Take Au4Pb2SbP3 (Cm). Which share of P replaced by As gives it a density of 10.223 g/cm³, to within 0.010 g/cm³? We'll find out by running PBEsol in VASP 6.6.1. Runs are possible at 0, 33.3, 66.7 and 100 %. That's the full list.

First run: 66.7 %. Result: 10.174 g/cm³.

The value is too low. To see which way it moves, we need a second run. At 100 % it's 10.045 g/cm³.

The value went the wrong way. So we switch sides and run 0 %. That comes out at 10.334 g/cm³.

Draw a straight line through the last two runs. It hits the target at about 38 %. The nearest setting we can use is 33.3 %. There we get 10.218 g/cm³.

This one is within the tolerance. So we are finished. It took four runs.

To sum up, here are all the runs in the order we made them.

| share replaced (%) | density (g/cm³) |
|---|---|
| 66.7 | 10.174 |
| 100 | 10.045 |
| 0 | 10.334 |
| 33.3 | 10.218 |